Adjusting thickness of a film with (001) faces to reach a target minimum direct gap in Na3SbS4 (I-43m)

Using LDA in CP2K, runs on Na3SbS4 (I-43m) are made at several values of thickness of a film with (001) faces until the minimum direct gap comes to 1.881 eV, within 0.005 eV. The geometries were not relaxed in these calculations but taken from an earlier relaxation with r2SCAN. Calculations could be carried out only at the following settings: 7.1, 10.7, 14.2 and 17.8 Å.

The initial run at 17.8 Å returned 1.829 eV. Because the first run was made at the extreme setting and its result was too low, the search can proceed in one direction only. The run at 14.2 Å followed and gave 1.878 eV. This result falls within the accepted tolerance around the target of 1.881 eV. No further setting was tested.